### Matching a set formation energy within a group of crystals that contain barium

Which of 9 crystals that contain barium has a formation energy of -3.1645 eV/atom, within 0.1000 eV/atom? The formation energy is calculated for one candidate at a time, with SevenNet-l3i5 in SevenNet 0.13.0.

Earlier calculations give the mean nearest-neighbour distance of each candidate. The table below lists them.

<table>
<tr><th>candidate</th><th>structure</th><th>mean nearest-neighbour distance (Å)</th></tr>
<tr><td>BaSrCdP2</td><td>Cmc2_1</td><td>2.8732</td></tr>
<tr><td>RbBaFe4As4</td><td>Cmmm</td><td>2.5509</td></tr>
<tr><td>Ba2RuSnO6</td><td>P4/mmm</td><td>2.2262</td></tr>
<tr><td>BaO</td><td>rock salt</td><td>2.8060</td></tr>
<tr><td>Ba2ScBiO6</td><td>P4/mmm</td><td>2.2793</td></tr>
<tr><td>BaHF</td><td>half-Heusler</td><td>2.7005</td></tr>
<tr><td>BaZn2As2</td><td>I4/mmm</td><td>2.7803</td></tr>
<tr><td>BaSrZrTiO6</td><td>F-43m</td><td>2.1848</td></tr>
<tr><td>Ba3ZrTi2O9</td><td>Amm2</td><td>2.1393</td></tr>
</table>

For crystals that contain barium, earlier results link a larger mean nearest-neighbour distance with a higher formation energy in most cases. The choice of the next candidate followed this rule. BaHF is calculated first. Its formation energy comes out as -2.1979 eV/atom. This is too high. A crystal with a smaller mean nearest-neighbour distance is next. This is RbBaFe4As4, with a mean nearest-neighbour distance of 2.5509 Å. It gives -0.4486 eV/atom. The value for RbBaFe4As4 moved away from the target, against expectation. The mean nearest-neighbour distance is therefore not the whole story. The search goes on. Since the value exceeded the target, Ba3ZrTi2O9 was chosen for its smaller mean nearest-neighbour distance of 2.1393 Å. Its result was -3.1261 eV/atom. This crystal is therefore the one sought.